# Selecting from crystals that contain cobalt a crystal with a chosen maximum zone-centre phonon frequency without LO shift

Calculations with PET-OMat-S in UPET are used to find which of 11 crystals that contain cobalt has a maximum zone-centre phonon frequency without LO shift of 247.2 cm⁻¹, within 10.0 cm⁻¹. They are made for one candidate at a time.

Before any calculation, we have the mean atomic mass of each candidate, as listed below.

| candidate | structure | mean atomic mass (u) |
|---|---|---|
| ZnCdCo2O4 | Cm | 45 |
| CoNi2Cu2 | R-3m | 61 |
| Al3Co2Ni2 | R-3m | 45 |
| Co6NiRh | Pm | 64 |
| AlCo2Mo | Cmmm | 60 |
| Fe2CoNiPd2 | Amm2 | 74 |
| CoNi2Cu | P4mm | 60 |
| CoNiMoSi6 | Imm2 | 42 |
| Nb3Co2NiRu6 | Pmm2 | 88 |
| Li3Co2NiO6 | C2/m | 24 |
| MnCoPd2 | Pmmm | 82 |

The choice is guided by what earlier results show for crystals that contain cobalt: a higher mean atomic mass usually comes with a lower maximum zone-centre phonon frequency without LO shift. For Al3Co2Ni2, the first candidate, the calculation gives a maximum zone-centre phonon frequency without LO shift of 370.1 cm⁻¹. Too high. Following the rule of thumb, we choose Co6NiRh, whose mean atomic mass of 64 u is higher, and find 273.0 cm⁻¹. Joining the last two results by a straight line, we expect the target at a mean atomic mass of about 69 u. Among those left, Fe2CoNiPd2 (74 u) is nearest and gives 242.5 cm⁻¹. The result meets the target of 247.2 cm⁻¹ within the tolerance, and this crystal is the one sought.